At which strain along [0001] under uniaxial stress does the mean nearest-neighbour distance of V2GaN (P6_3/mmc) reach 2.183 Å, within 0.001 Å? Calculations with PBE in Quantum ESPRESSO 7.5 answer this. The choice is limited to -2, -1, 0, +1 and +2 %, since runs are possible only there.

The search starts at 0 %, which gives 2.175 Å. +2 % comes next and gives 2.183 Å. It was chosen because the value so far is too low and stretching a crystal usually moves its atoms apart. This is within the tolerance, so the search ends after two runs.